Which biaxial strain in the (001) plane brings the volume per atom of NaIO4 (I4_1/a) to 14.12 Å³, within 0.02 Å³, was established by successive PBEsol calculations with VASP. Calculations are available only at -1, -0.5, 0, +0.5 and +1 %, so the search is confined to these settings.

At 0 %, the initial run yields 13.93 Å³.

It is known that stretching a crystal usually gives it more volume. As the result so far was too low, the search continued with +1 %, yielding 14.11 Å³.

This lies within the tolerance, and the search ended there.